Using MACE and MACE-MPA-0, we search for the strain along [001] under uniaxial stress at which BaLiGaP2 (I-4m2) reaches a volume per atom of 21.81 Å³ within 0.03 Å³. Calculations are available only at the following settings: -2, -1, 0, +1 and +2 %.

The first run, at 0 %, gives 21.93 Å³.

Physics tells us that stretching a crystal usually gives it more volume. With the current value too high, the search moves to -1 %, which gives 21.81 Å³.

We have reached the target of 21.81 Å³ within the tolerance, so we stop.